We want the pressure at which MgTiO3 (I4/mcm) has a lattice parameter c of 7.4946 Å, to within 0.0030 Å, and we find it with MACE-MPA-0 calculations in MACE. The choice is limited to the settings that can actually be calculated, namely 0, 2, 4 and 6 GPa.

To begin with, a run at 6 GPa gives 7.4865 Å. Physics gives a clear hint here, since pressure usually shortens the lattice parameters. As the value so far is too low, the next step is 2 GPa, which yields 7.5127 Å. On a straight line through the last two points, the target sits at about 4.8 GPa. The closest setting available is 4 GPa, with a result of 7.4995 Å. The search ends without a match. Settings 4 GPa and 6 GPa sit next to each other and bracket the target of 7.4946 Å, but both results miss it by more than the tolerance. Of the two, 4 GPa comes closer, with 7.4995 Å. Drawing a straight line between them puts the target at roughly 4.8 GPa.